Screening crystals of space group Imm2 by volume per atom

Calculations with PBE, run in CP2K 2026.2, are used here to find which of 12 crystals of space group Imm2 has a volume per atom of 10.959 Å³, within a tolerance of 0.600 Å³, testing one candidate at a time.

Each candidate comes with a known mean atomic mass, as listed here.

```
candidate      mean atomic mass (u)
Hf2TiSnPb4O12                    77
AlGaInAs3                        73
B3AsN2                           23
SiGe9                            68
Ti3MoN2                          45
AlGaInN3                         42
AlGaInP3                         51
ZnCdHgTe3                       127
Al2GaP3                          36
Si2GeC3                          27
HfNbVN3                          61
La2Pt2SiGe                      128
```

The choice of candidates is guided by what earlier results show for crystals of space group Imm2: a higher mean atomic mass usually comes with a larger volume per atom. First in line is La2Pt2SiGe, with a result of 23.093 Å³. Too high, so we move to a lower mean atomic mass. The choice is AlGaInAs3, whose mean atomic mass is 73 u, and its result is 25.680 Å³. With AlGaInAs3, the value went the wrong way despite the rule of thumb. Clearly the mean atomic mass is not the only factor, and the search continues. To bring the value down toward the target, we take B3AsN2, with a lower mean atomic mass of 23 u. Its result is 8.312 Å³. A linear estimate from the two latest results suggests a mean atomic mass of roughly 31 u. Among those not yet tried, Si2GeC3 is nearest, with 27 u. Its result is 11.329 Å³. This is close enough to the target of 10.959 Å³, so this crystal is the one the search was looking for, found after four runs.